We have 11 crystals that contain gallium and want the one whose formation energy is -0.90 eV/atom, within 0.02 eV/atom. Each candidate gets its own MACE-MPA-0 calculation in MACE, one after another. Earlier calculations provide the volume per atom for all of the candidates, collected in this table:

| candidate | volume per atom (Å³) |
|---|---|
| Al6GaP7 (R3m) | 20.7 |
| AlGa3SbAs3 (Amm2) | 25.1 |
| Al5GaP3N3 (Cm) | 15.1 |
| ZnGa2GeO6 (P4/mmm) | 11.1 |
| Ga4SbAs3 (P-43m) | 25.1 |
| AlGa4InSb6 (P3m1) | 30.8 |
| AlGaCu2S4 (I-4) | 19.0 |
| Ga5As4P (I-4m2) | 23.1 |
| AlGaInSb2As (Cm) | 29.7 |
| Ga4PN3 (Pm-3m) | 11.8 |
| AlGa2InSe6 (Cm) | 24.6 |

Among earlier results for crystals that contain gallium, those with a larger volume per atom mostly have a higher formation energy, so that is what guides the choice here. The first candidate is AlGa2InSe6, with a formation energy of -0.57 eV/atom. We're above the target, so we pick AlGaCu2S4, whose volume per atom of 19.0 Å³ is smaller. That gives -0.71 eV/atom. Following a straight line through the last two results lands at a volume per atom near 11.4 Å³. ZnGa2GeO6, at 11.1 Å³, is the nearest remaining match, and it gives -0.91 eV/atom. That settles it: this crystal is the one we were looking for.